Among 12 crystals that contain hafnium, a crystal is sought whose mean nearest-neighbour distance equals 2.9794 Å to within 0.0400 Å. Candidates are calculated one after the other with PET-OMat-S in UPET 0.3.1.

The following table gives the mean atomic mass of every candidate, which is known in advance.

```
candidate            mean atomic mass (u)
ZrHfN2 (P4mm)                        74.4
Hf2TiNb2C2N3 (Imm2)                  65.7
Hf2CoPt3Si4 (C222)                  111.3
Zr2HfIn (Heusler)                   118.9
ZrHfTi2O8 (I-4m2)                    41.1
Hf2CoNi3Si4 (C222)                   70.4
HfCd2 (cubic Laves)                 134.4
Zr2Hf2CN3 (P-6m2)                    74.2
HfTiV2Si8 (Cm)                       46.1
HfVO4 (Cmmm)                         48.9
Hf2Ti3C2N3 (R3m)                     56.7
HfNbGa4 (Pmmm)                       91.7
```

In earlier results for crystals that contain hafnium, the mean atomic mass and the mean nearest-neighbour distance mostly rise together: a higher mean atomic mass goes with a larger mean nearest-neighbour distance. This is used to select candidates. Starting with HfVO4, the calculation gives a mean nearest-neighbour distance of 1.9841 Å. The result lies below the target. Moving to a higher mean atomic mass, the next candidate is HfCd2, at 134.4 u, and it gives 2.9884 Å. Having reached the target after two runs, the search ends with this crystal.